Search among crystals of space group P-4 for a target volume per atom

Which of 8 crystals of space group P-4 has a volume per atom of 17.1 Å³, within 0.3 Å³? I calculated the volume per atom with r2SCAN in the unnamed plane-wave code, one candidate at a time. I already had the mean atomic mass for each candidate, as given below.

| candidate | mean atomic mass (u) |
|---|---|
| LiI3O8 | 42.97 |
| ScGaAs2O8 | 32.71 |
| ScGaP2O8 | 25.38 |
| ZnGeAsP | 60.98 |
| MgSiSbAs | 62.27 |
| NaLiI6O16 | 43.64 |
| MgCdSi2As2P2 | 50.58 |
| ScGaN2O8 | 22.56 |

Among crystals of space group P-4, earlier results show that those with a higher mean atomic mass mostly have a larger volume per atom. I used this to guide the choice.

My first calculation was for MgCdSi2As2P2. The result is 22.3 Å³. Since the result is too high, the next candidate has a lower mean atomic mass. I chose ScGaAs2O8 (32.71 u), which gives 18.4 Å³. A straight line through the last two results puts the target at a mean atomic mass of about 26.75 u. Of the remaining candidates, ScGaP2O8 comes closest (25.38 u), and it gives 17.0 Å³. I therefore take this crystal as the answer to the search, after three runs in total.